Calculations with PET-OMAD-S in UPET determine the pressure at which the volume per atom of Pb (fcc) comes to 30.081 Å³, within 0.100 Å³. The available settings are limited to 0, 1, 2 and 4 GPa.

A first calculation at 1 GPa yields 29.336 Å³.

So far the value was too low. The next setting, 0 GPa, lies on the side indicated by the fact that pressure lowers the volume per atom. Its result was 30.056 Å³. This is within the tolerance. The search ends after two runs.